At which pressure does the band gap of Al2SeS (P-6m2) reach 2.7 eV, within 0.1 eV? This is answered with PBE0@PBE calculations in GPAW 26.7.0. Relaxation of the structures had been done with PBE+D3(BJ) in advance. The accessible settings are limited to 0, 1, 2 and 4 GPa, and no intermediate values can be run.

At 1 GPa, the first run gives 2.5 eV.
The result lies below the target, but one run cannot tell which way to move. At 4 GPa, the second run gives 2.3 eV.
Since the last step went the wrong way, the next run is made at 0 GPa instead, giving 2.7 eV.
This meets the target of 2.7 eV within the tolerance, and no further runs are needed after three runs.